Out of 12 crystals that contain zinc, one with a mean nearest-neighbour distance of 2.3547 Å is wanted, within 0.0100 Å. The mean nearest-neighbour distance of each candidate is calculated separately, with LDA in CP2K 2026.2. Below is a table of the candidates and their known mean atomic mass.

| candidate | mean atomic mass (u) |
|---|---|
| ZnGeB4 (Pmmm) | 30 |
| Zn2CdHgSeS3 (Pm) | 77 |
| Mg3Zn2O5 (Immm) | 28 |
| MgZnO2 (P4/mmm) | 30 |
| Mg3ZnO4 (Pmmm) | 25 |
| Zn2CdS3 (Cmc2_1) | 57 |
| ZnTeCl (Pmma) | 76 |
| Zn3InSe3S (P4/mmm) | 72 |
| Zn2SiGeP4 (Pc) | 44 |
| ZnSn3O4 (Pmm2) | 61 |
| ZnCu2GeSe4 (I-42m) | 73 |
| MgZn3S4 (R3m) | 44 |

Since earlier results for crystals that contain zinc mostly pair a higher mean atomic mass with a larger mean nearest-neighbour distance, the mean atomic mass of each candidate serves as a guide to its mean nearest-neighbour distance. The first candidate is ZnSn3O4, and its mean nearest-neighbour distance comes out at 2.0880 Å. This is too low, so the next candidate has a higher mean atomic mass: Zn2CdHgSeS3, whose mean atomic mass is 77 u. It gives 2.3825 Å. A straight line through the last two results puts the target at a mean atomic mass of about 75 u. Of the candidates left, ZnTeCl comes nearest, at 76 u, and it gives 2.3484 Å. With this result, the search for a crystal near 2.3547 Å is complete.